# Matching a required density within a set of crystals of space group F-43m

Among 11 crystals of space group F-43m, a crystal with a density of 1.4 g/cm³, within 0.2 g/cm³, was sought. Candidates were calculated one after another using SCAN in VASP. Each candidate is listed below with its mean atomic mass, which was known before the search.

```
candidate,mean atomic mass (u)
Mg4SiSnO8,26.6
Li2AuSn,82.4
CaSO4,22.7
CaMgCo4S8,39.8
LaTiAlGeO6,38.2
ZrHfAl4,62.9
Li2GaAu,70.1
BaSrHfGeO6,57.2
KAl2Ga,40.7
LiMgAuSn,86.7
AgPd2Sn,109.9
```

The choice was guided by earlier results for crystals of space group F-43m: in most of them, a higher mean atomic mass came with a higher density.

The first candidate was LiMgAuSn, with a density of 8.2 g/cm³. Since the last result exceeded the target, CaSO4 was tried next, as its mean atomic mass of 22.7 u was lower. It gave 1.5 g/cm³. The tolerance was met with this crystal, and the search ended.